For Nb (bcc), the biaxial strain in the (001) plane is varied until the mean nearest-neighbour distance comes to 2.847 Å, within 0.002 Å. The calculations use r2SCAN in the unnamed plane-wave code. Calculations are limited to -3, -1.5, 0, +1.5 and +3 %.

A first calculation at 0 % yields 2.860 Å. Because stretching a crystal usually moves its atoms apart, a value that is too high calls for a move toward -3 %. That run gives 2.836 Å. The last two results, joined by a straight line, reach the target at about -1.6 %. At -1.5 %, the nearest available setting, the result is 2.847 Å. This is within the tolerance, and the search ends after three runs.